# A target mean nearest-neighbour distance among crystals of space group P6_3/mmc

I wanted one of 14 crystals of space group P6_3/mmc with a mean nearest-neighbour distance of 2.25 Å, within 0.04 Å. The candidates were calculated one by one with r2SCAN in VASP 6.6.1.

The table lists the mean atomic mass of each candidate, which was known beforehand:

<table>
<tr><th>candidate</th><th>mean atomic mass (u)</th></tr>
<tr><td>Co2Sn</td><td>79</td></tr>
<tr><td>HfTi3</td><td>81</td></tr>
<tr><td>SrMg3</td><td>40</td></tr>
<tr><td>MoP2</td><td>53</td></tr>
<tr><td>BaPdS3</td><td>68</td></tr>
<tr><td>Cr3Pt</td><td>88</td></tr>
<tr><td>LaAl3</td><td>55</td></tr>
<tr><td>BaCoO3</td><td>49</td></tr>
<tr><td>CsNiI3</td><td>114</td></tr>
<tr><td>MgVN2</td><td>26</td></tr>
<tr><td>CdAuSn</td><td>143</td></tr>
<tr><td>Ti2SiC</td><td>34</td></tr>
<tr><td>ZrRu2</td><td>98</td></tr>
<tr><td>CrGe</td><td>62</td></tr>
</table>

For crystals of space group P6_3/mmc, earlier results suggest that those with a higher mean atomic mass mostly have a larger mean nearest-neighbour distance too. That helps narrow down which candidate to try.

The first calculation is for CsNiI3. It gives 3.03 Å. Since the result is above the target, I picked a crystal with a lower mean atomic mass, SrMg3 with 40 u, and got 3.28 Å. SrMg3 went in the opposite direction to what the mean atomic mass suggested, so the mean atomic mass is only a rough guide. Since the result is above the target, I picked a crystal with a lower mean atomic mass, MgVN2 with 26 u, and got 2.07 Å. From the last two results, a linear estimate gives a mean atomic mass of about 28 u. Of the remaining crystals, Ti2SiC is nearest with 34 u. Its result is 2.26 Å. This crystal fits 2.25 Å, which means the search is over after four runs.